The question here is which of 10 crystals that contain oxygen has a Young's modulus of 56.39 GPa, within 5.00 GPa. The Young's modulus is calculated with PET-OMat-S in UPET, one candidate at a time. Earlier calculations provide the volume per atom for all candidates. They are collected here.

```
candidate  structure  volume per atom (Å³)
SrPt2O6        P-31m                 14.61
Bi2TeO2       I4/mmm                 20.77
Co2WMoO8          P2                 11.30
Ta2NiO6          P-1                 12.92
HfPdO3           R-3                 12.83
CaO        rock salt                 14.17
TaNb3O8         Cmmm                 12.23
Li2WSnO6          R3                 10.86
Ba2TiSnO6       P4mm                 14.11
Cd2WGeO6          R3                 14.17
```

Among crystals that contain oxygen, a larger volume per atom has mostly gone with a lower Young's modulus in earlier results. We use this to pick the next candidate. The first candidate is CaO, whose Young's modulus comes out at 177.06 GPa. The value is too high, which points to a larger volume per atom. The next choice, Bi2TeO2 at 20.77 Å³, yields 57.70 GPa. That matches the target of 56.39 GPa, so this crystal is the one sought.